## Workflow record: lattice parameter a of Ca (fcc) controlled by pressure

At which pressure would the lattice parameter a of Ca (fcc) come to 5.35 Å, within 0.01 Å? This was determined by optB88-vdW calculations in VASP 6.6.1. The set of settings at which runs could be made was restricted to 0, 0.5, 1 and 2 GPa.

The search began at 0 GPa, which gave 5.44 Å. Because pressure usually shortens the lattice parameters, a result that was too high indicated which side to search next. The workflow ran 1 GPa and obtained 5.35 Å. With the result within the tolerance around the target of 5.35 Å, the search was complete after two runs.